This search asks which biaxial strain in the (001) plane gives La4Y2O9 (C2/m) a minimum direct gap of 4.052 eV, to within 0.004 eV. Each step is a PBE calculation in Quantum ESPRESSO. We can compute the crystal only at 0, +1, +2 and +3 %.

At 0 %, the calculation returns 4.065 eV. The search starts at an extreme setting, and the value there is too high. That leaves only one direction to go. Setting +1 % comes next and yields 4.051 eV. The value falls inside the tolerance around the target, which ends the search after two runs. An interpolation between the runs places exactly 4.052 eV near +0.93 %.